At which biaxial strain in the (001) plane does the minimum direct gap of Ba2HfTiO6 (Pmm2) reach 2.737 eV, within 0.020 eV? This is answered by calculations with PBEsol in the unnamed code. We can perform runs at -2, -1, 0, +1 and +2 %, but at no other settings.

We begin at 0 %, which yields 2.656 eV. The value is too low so far. To learn how it responds, the next run is at +2 %, giving 2.527 eV.

A linear estimate from the last two points puts the target near −1.3 %, so the run is made at −1 %, the closest setting available, and gives 2.728 eV. The deviation from the target is now within the tolerance. The search therefore ends after three runs.